Search among crystals of space group Pmmm that contain hydrogen for a given formation energy

This section looks among 9 crystals of space group Pmmm that contain hydrogen for one whose formation energy lies within 0.01 eV/atom of −0.17 eV/atom. Each candidate was calculated in turn with PBE in VASP 6.6.1.

The table below lists the mean nearest-neighbour distance of each candidate, taken from earlier calculations.

```
candidate  mean nearest-neighbour distance (Å)
Cs3NaH4                                   2.92
ScVH2                                     1.85
K3NaH4                                    2.68
NaAg3H4                                   2.11
ScTaH2                                    1.94
Rb3NaH4                                   2.79
ZrTiH2                                    1.93
ScNbH2                                    1.95
NaLi3H4                                   2.05
```

Earlier results for crystals of space group Pmmm that contain hydrogen show that those with a larger mean nearest-neighbour distance mostly have a higher formation energy, and I used this to guide the choice.

A first calculation for Cs3NaH4 gave −0.09 eV/atom.

With the result too high, a smaller mean nearest-neighbour distance was called for, and K3NaH4 (2.68 Å) came next, giving −0.17 eV/atom.

Its value matches the target of −0.17 eV/atom within the tolerance, so this is the crystal I was looking for.